The aim is to find the strain along [0001] under uniaxial stress at which the minimum direct gap of MgGeN2 (R-3m) reaches 2.572 eV, within 0.007 eV. This is determined by calculations with PBE in VASP 6.6.1. Calculations are available only at the following settings: -0.8, 0, +0.8 and +1.6 %.

An initial calculation at -0.8 % yields 2.660 eV.

With the first run placed at the limit of the range and its value above the target, the choice of direction is fixed. The workflow proceeds to 0 %, for which the result is 2.615 eV.

The straight line through the two latest results crosses the target at about +0.76 %. Accordingly, the next run is made at +0.8 %, the closest available setting. It gives 2.569 eV.

This is sufficiently close to 2.572 eV, and the search concludes at this point.